**A search over pressure for a target volume per atom in CsSnBr3 (cubic perovskite)**

At which pressure does CsSnBr3 (cubic perovskite) reach a volume per atom of 38.98 Å³, within 0.70 Å³? We determine this by PBE calculations with the unnamed plane-wave code. No settings other than -2, -1, 0, 0.9, 4.5, 9, 15 and 22.5 GPa can be used for a run.

The starting point is 0 GPa, with a result of 41.00 Å³. Known from physics: pressure lowers the volume per atom. With the current value too high, the search moves to 0.9 GPa and obtains 39.30 Å³. Since this value is within the tolerance, we stop here, after two runs.